# Choosing the pressure at which CdCu2SiSe2S2 (Fmm2) attains a required volume per atom

At which pressure does the volume per atom of CdCu2SiSe2S2 (Fmm2) reach 20.765 Å³, to within 0.030 Å³? Calculations with mBEEF in VASP 6.6.1 are used to find out. The choice of settings is limited to 0, 0.5, 1 and 2 GPa, and no further values can be calculated.

The search starts at 0 GPa. The result there is 20.911 Å³.

As things stand the result is too high. We know that pressure lowers the volume per atom, and this points towards 0.5 GPa. That setting gives 20.772 Å³. This is within the tolerance of the target, and the search is complete.